# Target density among crystals of space group Fd-3m

Calculations with PBE in the unnamed plane-wave code are made one candidate at a time to find which of 10 crystals of space group Fd-3m has a density of 2.439 g/cm³, within 0.300 g/cm³. The mean atomic mass of each candidate is already known and is listed below.

| candidate | mean atomic mass (u) |
|---|---|
| RbIr | 138.8 |
| Al | 27.0 |
| SiCl | 31.8 |
| Be | 9.0 |
| GeN | 43.3 |
| ZnW | 124.6 |
| NaBe | 16.0 |
| TiS2 | 37.3 |
| RbCd | 98.9 |
| Ca2Ag2O | 62.4 |

In earlier results for crystals of space group Fd-3m, the density is mostly higher when the mean atomic mass is higher. This relation is used to select the next candidate. For RbIr, the first candidate, the density comes out as 9.527 g/cm³. Too high. Moving to a lower mean atomic mass, the next candidate is GeN (43.3 u), with a result of 5.815 g/cm³. This is above the target, so the next candidate has a lower mean atomic mass: NaBe, with a mean atomic mass of 16.0 u. It gives 1.551 g/cm³. The linear estimate from the last two results is a mean atomic mass of about 21.7 u. Al, with 27.0 u, is the nearest remaining candidate. Its result is 2.566 g/cm³. This crystal therefore meets the criterion, and the search stops after four runs.